Calculations with PET-OMat-S, run in UPET, are made one candidate at a time to find which of 10 crystals of space group Pm that contain platinum reaches a minimum optical phonon frequency of 28.7 cm⁻¹, within 2.0 cm⁻¹. The volume per atom of each candidate is known from earlier calculations and is listed below.

```
candidate    volume per atom (Å³)
NiPt2RuGe4                 15.736
NiPt3Si4                   14.542
Hf2NiPtSi4                 15.030
Ti2PtWSi4                  15.009
In2Hg3Pt3                  21.413
Pt2SiGe                    16.072
CoNi4Pt3Si8                13.360
Pt3IrSi2Ge2                15.801
CoPt2IrSi4                 14.257
NiPtGe                     14.372
```

Earlier results for crystals of space group Pm that contain platinum show that those with a larger volume per atom mostly have a lower minimum optical phonon frequency. This guides the choice of candidates.

Calculating Ti2PtWSi4 first gives a minimum optical phonon frequency of 64.9 cm⁻¹.

This is too high, so a crystal with a larger volume per atom is tried next: In2Hg3Pt3, whose volume per atom is 21.413 Å³. It gives 27.7 cm⁻¹.

This crystal meets the target within the tolerance, which ends the search after two runs.